Selecting from films that contain selenium by electron affinity

Among 12 films that contain selenium, we look for an electron affinity of 4.022 eV within 0.070 eV, computing each candidate with PBEsol in GPAW 26.7.0.

The following table gives the band gap of the candidates, as obtained in earlier calculations.

```
candidate	crystal structure	film	band gap (eV)
Cd2HgTe2Se(11-20)	P3m1	6.8 Å	1.184
InAgSe2(110)	I-42d	8.6 Å	1.065
MgPbSeC(11-20)	R3m	3.9 Å	0.610
Ca2TeSe(11-20)	R3m	7.1 Å	2.217
Li2Ga2Se3S(010)	Cm	5.9 Å	1.530
RbLiSe(100)	P4/nmm	11.4 Å	2.059
Pb3SeS2(001)	Immm	12.7 Å	0.852
GeSnTeSe(010)	R3m	8.4 Å	0.555
Zn6TeSe3S2(100)	C2	6.0 Å	1.652
Zn2CdSeS2(100)	I-4m2	7.9 Å	1.821
SnSeS(110)	Imma	8.0 Å	0.676
Hg2SeS(11-20)	P3m1	6.4 Å	1.225
```

Among films that contain selenium, a larger band gap has mostly gone together with a smaller electron affinity in earlier results, and the search makes use of this.

1. We begin with SnSeS(110) and find 5.135 eV.
2. The result lies above the target. We move to a larger band gap and choose Li2Ga2Se3S(010) (1.530 eV), which yields 4.273 eV.
3. The last two results define a line that meets the target at a band gap of roughly 1.779 eV. We choose Zn2CdSeS2(100), with 1.821 eV, and get 4.003 eV.

The result lies within the tolerance. We take this crystal as the answer and end the search.